# Which of the films that contain fluorine meets a target electron affinity

Which of 9 films that contain fluorine has an electron affinity of 3.8 eV, within 0.2 eV? The electron affinity is calculated with HSE06@PBE in GPAW 26.7.0, one candidate at a time. Before these calculations, all structures had been relaxed with PBEsol.

From earlier calculations, the candidates have the following band gaps:

<table>
<tr><th>candidate</th><th>crystal structure</th><th>film</th><th>band gap (eV)</th></tr>
<tr><td>BaSrF4(110)</td><td>–</td><td>8 Å, Ba at the surface</td><td>7.204</td></tr>
<tr><td>BaCdPF(100)</td><td>P4/nmm</td><td>8.6 Å</td><td>1.818</td></tr>
<tr><td>CsHF2(100)</td><td>I4/mcm</td><td>12.2 Å</td><td>8.423</td></tr>
<tr><td>Li2PtF6(001)</td><td>P4_2/mnm</td><td>18.3 Å</td><td>4.601</td></tr>
<tr><td>MgF2(100)</td><td>rutile</td><td>6.9 Å</td><td>8.696</td></tr>
<tr><td>CsBiBrF5(11-20)</td><td>–</td><td>8 Å, Br at the surface</td><td>3.118</td></tr>
<tr><td>LiAgF4(001)</td><td>P2_1/c</td><td>4.0 Å</td><td>3.752</td></tr>
<tr><td>SrCaF4(11-20)</td><td>R-3m</td><td>7.9 Å</td><td>7.632</td></tr>
<tr><td>Si4F(111)</td><td>–</td><td>13 Å, H-capped, F at the surface</td><td>1.466</td></tr>
</table>

For films that contain fluorine, earlier results show band gap and electron affinity mostly moving in opposite directions. A larger band gap therefore points to a smaller electron affinity.

The search starts with BaSrF4(110), which gives 0.7 eV. The value falls short of the target, which points to a smaller band gap. CsBiBrF5(11-20), with 3.118 eV, gives 5.5 eV. A straight line through the last two results puts the target at a band gap of about 4.565 eV. Of the remaining candidates, Li2PtF6(001) comes nearest, at 4.601 eV, and gives 3.9 eV. That matches the target of 3.8 eV, so this is the crystal sought. The search ends after three runs.